## Crystals of three elements with a prescribed band gap

The target is a band gap of 3.6 eV, within 0.1 eV, among 11 crystals of three elements. Each candidate is calculated in turn with HSE06@PBE, using GPAW. The crystal structures had been relaxed with PBEsol before these calculations. Each candidate's mean atomic mass, known beforehand, is given in the following table.

```
candidate  structure  mean atomic mass (u)
MgZn5S6           R3                 45.30
Sr3BiN         Pm-3m                 97.17
Cd4Se3S           Cm                 89.83
Pb5SeS4         Immm                124.32
Al4GaSb5        Imm2                 78.65
Pt4Se3S5          Cm                 98.13
Nb2PbO6        P-31m                 54.33
Zn6Se5S         P3m1                 68.27
NaBiO3           R-3                 55.99
Tl3I2Br       P4/mmm                157.81
NaHF2           R-3m                 15.50
```

Within crystals of three elements, earlier results link a higher mean atomic mass to a smaller band gap in most cases, which guides the choice of candidates.

The search opens with Zn6Se5S, whose band gap comes out as 2.4 eV. The value is below the target. A candidate with a lower mean atomic mass, Nb2PbO6 at 54.33 u, gives 3.5 eV. That value meets the target of 3.6 eV, so this crystal is the one looked for.